The task is to pick, from 15 crystals that contain indium, one with a formation energy of −1.464 eV/atom, allowing 0.050 eV/atom either way. The formation energy of each candidate is calculated with PBEsol in VASP, one at a time.

We begin with what earlier calculations tell us: the mean nearest-neighbour distance of every candidate, shown in the table below.

\begin{tabular}{lrr}
\hline
candidate & structure & mean nearest-neighbour distance (Å) \\
\hline
ScTaIn2 & Cmmm & 3.0116 \\
YScAlInN4 & P2/m & 2.1956 \\
InCuAg & P-6m2 & 2.6489 \\
AlGaIn2N4 & R3m & 1.9880 \\
Ga3In3Sb3AsP2 & Pm & 2.5059 \\
Sc6AlGa2InN10 & Amm2 & 2.1469 \\
Al3InAs2P2 & Pm & 2.4082 \\
Ga2In8As8PN & C2 & 2.4704 \\
Sc2Ga3InN6 & P31m & 1.9858 \\
Sc2GaInO6 & P-6m2 & 2.0310 \\
InAuSn & Cm & 2.7934 \\
GaIn4BAs3P3 & Cm & 2.3250 \\
Li7InO4 & Pmmm & 1.9019 \\
AlIn2Sb3 & C222\_1 & 2.7241 \\
Al2InAsN2 & I-4m2 & 2.0758 \\
\hline
\end{tabular}

Among crystals that contain indium, earlier results show that the formation energy is mostly higher when the mean nearest-neighbour distance is larger. This guided which candidate we tried. Our first choice is AlGaIn2N4, with a calculated formation energy of −0.442 eV/atom. That is too high. The next candidate should have a smaller mean nearest-neighbour distance, so we choose Li7InO4, with 1.9019 Å, and obtain −1.452 eV/atom. With −1.452 eV/atom, Li7InO4 is a crystal that meets the target. That took two runs.